The volume per atom of SnSe2 (CdI2 type) as a function of strain along [1-100] under uniaxial stress

Using PET-OMat-S+D3(BJ) in UPET 0.3.1, we look for the strain along [1-100] under uniaxial stress at which SnSe2 (CdI2 type) reaches a volume per atom of 25.57 Å³, allowing a deviation of 0.01 Å³. Runs exist for -2.25, -1.5, -0.75 and 0 % and for no other settings, so the question has to be answered on this grid.

The search begins at −0.75 %, where the value is 25.66 Å³. As stretching a crystal usually gives it more volume, and the present value is too high, the search moves towards −1.5 %. With this setting we obtain 25.57 Å³. With 25.57 Å³ at −1.5 %, the target of 25.57 Å³ is met, and the search ends after two runs.